At which share of Ir replaced by Rh does the Young's modulus of Ir (fcc) come to 516.94 GPa? The tolerance is 8.00 GPa. To answer this, I ran PBEsol calculations in VASP. The calculations can only be done at 0, 25, 50, 75 and 100 %.

A first run is made at 75 %. It gives 481.25 GPa. The result is below the target. With only one run, the direction is not yet known. A second run at 100 % gives 449.46 GPa. I drew a straight line through the last two results. It meets the target at about 47 %. The nearest setting is 50 %, which gives 522.23 GPa. This value is close enough to 516.94 GPa. No further runs are needed.

The table below lists all runs described above, in the order they were made.

```
share replaced (%)  Young's modulus (GPa)
75                                 481.25
100                                449.46
50                                 522.23
```